# Finding the pressure at which CuAu (P4/mmm) reaches the wanted lattice parameter a

For CuAu (P4/mmm), I look for the pressure at which the lattice parameter a comes to 2.7787 Å, within 0.0060 Å, using PBE+D3(BJ) in CP2K. I can run the calculations at 0, 5, 10 and 20 GPa and at no other settings.

The first run, at 0 GPa, gives 2.8355 Å.

So far the value comes out too high. I choose 10 GPa next because pressure usually shortens the lattice parameters, and it gives 2.7950 Å.

Since the last step goes the right way without getting there, I try 20 GPa, further on, and get 2.7646 Å.

Although 2.7787 Å falls between the results for the neighbouring settings 10 GPa and 20 GPa, neither of them comes within the tolerance, so the search ends without a match. Of the two, 20 GPa comes closest with 2.7646 Å, and interpolating linearly between them puts the target near 15.4 GPa.